# A step-by-step search among crystals of space group P-3m1 that contain sulfur for a target minimum direct gap

The target is a minimum direct gap of 1.0 eV, with a tolerance of 0.1 eV. There are 11 crystals of space group P-3m1 that contain sulfur to choose from. We calculate them one at a time, with r2SCAN+rVV10 in VASP. The next table shows one known value per candidate. It is the volume per atom, taken from earlier calculations.

| candidate | volume per atom (Å³) |
|---|---|
| BeS | 15.8 |
| GeSnS4 | 21.4 |
| GeAs4Te6S | 26.8 |
| GeBi4Te6S | 32.3 |
| CaAg2S2 | 20.4 |
| HfPtS4 | 20.6 |
| Zr2As2S | 23.3 |
| GeSb4Te6S | 30.6 |
| Sb2S3 | 24.6 |
| In2Ge2S5 | 21.2 |
| Zr2SN2 | 14.5 |

For crystals of space group P-3m1 that contain sulfur, a larger volume per atom mostly goes with a smaller minimum direct gap. Earlier results show this. It helps us pick the next candidate.

The first candidate is CaAg2S2. Its minimum direct gap comes out as 1.2 eV. The value lies above the target. The next candidate should have a larger volume per atom. In2Ge2S5 has 21.2 Å³, and it gives 0.9 eV. So this crystal matches the target of 1.0 eV. We can stop the search now.